Candidates are 10 crystals of two elements. Want maximum zone-centre phonon frequency without LO shift at 251.4 cm⁻¹, within 9.0 cm⁻¹. optB88-vdW in SIESTA, one at a time. Each candidate's mean atomic mass is already available. Here it is.

```
candidate	structure	mean atomic mass (u)
VSi2	I4/mmm	35.7
Al2Au	antifluorite	83.6
GaP	Fmm2	50.3
ZnFe	CsCl type	60.6
HfS2	CdI2 type	80.9
WSi2	I4/mmm	80.0
TaS2	CdI2 type	81.7
WS2	P6_3/mmc	82.7
AlPt	CsCl type	111.0
FePt3	Cu3Au type	160.3
```

Among crystals of two elements, earlier results link a higher mean atomic mass to a lower maximum zone-centre phonon frequency without LO shift in most cases. The choice follows this. Began with VSi2, which gives 387.3 cm⁻¹. Too high. Next comes Al2Au, whose mean atomic mass is higher at 83.6 u. Its result is 246.0 cm⁻¹. The crystal we looked for is found. The search ends.